**Search among crystals of space group P3m1 for a set effective electron mass**

This memo tracks a search over 9 crystals of space group P3m1. Target effective electron mass: 0.153 mₑ, within 0.008 mₑ. Runs use PBEsol in SIESTA 5.4.2, one crystal at a time. All geometries come from a prior relaxation with PBE.

The table lists the minimum direct gap for each candidate, from earlier calculations.

<table>
<tr><th>candidate</th><th>minimum direct gap (eV)</th></tr>
<tr><td>Al2AsP</td><td>1.749</td></tr>
<tr><td>ScAl2BAs4</td><td>0.307</td></tr>
<tr><td>ZnSiN2</td><td>0.677</td></tr>
<tr><td>Y2Al5BN8</td><td>2.293</td></tr>
<tr><td>MgZn4CdO6</td><td>0.348</td></tr>
<tr><td>YAl3Ga2N6</td><td>2.232</td></tr>
<tr><td>MgZn4GeO6</td><td>1.085</td></tr>
<tr><td>CaZnCd2O4</td><td>0.590</td></tr>
<tr><td>ScGa5N6</td><td>1.883</td></tr>
</table>

For crystals of space group P3m1, earlier results show a trend: those with a larger minimum direct gap mostly have a larger effective electron mass. The search uses this.

First candidate: CaZnCd2O4. Its effective electron mass is 0.177 mₑ.

The result is above target. We move to a smaller minimum direct gap and pick MgZn4CdO6 (0.348 eV). Result: 0.146 mₑ.

This crystal fits the target 0.153 mₑ. The search ends here, after two runs.